There are 10 crystals of two elements. We need one with an effective electron mass of 0.10 mₑ within 0.01 mₑ. Each candidate is run separately with AM05 in Elk. Geometry relaxation was done with a different method, PBEsol, before these calculations.

Minimum direct gap for each candidate, known from earlier calculations:

| candidate | minimum direct gap (eV) |
|---|---|
| ZnSe (P6_3mc) | 1.346 |
| Si2Ge (P-3m1) | 1.198 |
| AlAs (wurtzite) | 1.748 |
| AlAs (zinc blende) | 1.942 |
| HfO2 (fluorite) | 3.761 |
| TlCl (rock salt) | 2.224 |
| RbH (rock salt) | 2.840 |
| TlI (rock salt) | 1.887 |
| BAs (zinc blende) | 3.243 |
| CaSe (rock salt) | 2.880 |

Earlier results for crystals of two elements show that a larger minimum direct gap mostly goes with a larger effective electron mass. This guides the choice.

The first run is on RbH. It gives 0.47 mₑ. The result is above target. We move to a smaller minimum direct gap and pick ZnSe (1.346 eV). Result: 0.10 mₑ. This crystal fits the target 0.10 mₑ. The search ends here, after two runs.